Target lattice parameter a for Ta3Al5 (P4/mmm) and the share of Al replaced by Si that gets there

The question is at what share of Al replaced by Si the lattice parameter a of Ta3Al5 (P4/mmm) reaches 3.9569 Å, to within 0.0020 Å. It is answered by calculations with r2SCAN in VASP. The set-up allows 0, 5, 10 and 20 % only, so any answer has to come from one of these.

A first calculation at 5 % comes out at 3.9445 Å.

That is too low, and one run does not show which way to go, so a second run is made at 20 %. It gives 3.9087 Å.

The last step went the wrong way, so the next run is at 0 %, on the other side. It gives 3.9566 Å.

Inside the tolerance, so no further runs are needed. Three runs in all.

The runs above are tabulated here in the sequence they were done.

| share replaced (%) | a (Å) |
|---|---|
| 5 | 3.9445 |
| 20 | 3.9087 |
| 0 | 3.9566 |